Determination of the share of Li replaced by Cs that sets the Debye temperature of LiBr (rock salt)

The aim is to find the share of Li replaced by Cs at which LiBr (rock salt) has a Debye temperature of 163 K, within 7 K. The Debye temperature is calculated with PBEsol in VASP 6.6.1. For this search, runs are limited to 0, 25, 50, 75 and 100 %.

The search starts at 0 %, which gives 279 K. Because the starting setting lies at the edge of the range and its result is too high, the remaining settings all lie on one side. Of these, 50 % is run next and yields 144 K. With the target bracketed by 0 % and 50 %, the setting 25 % is tried next and gives 178 K. No available setting meets the target. The neighbouring settings 25 % and 50 % give results on either side of 163 K, both outside the tolerance. Closest is 25 %, with 178 K. Linear interpolation between the two places the target at about 36 %.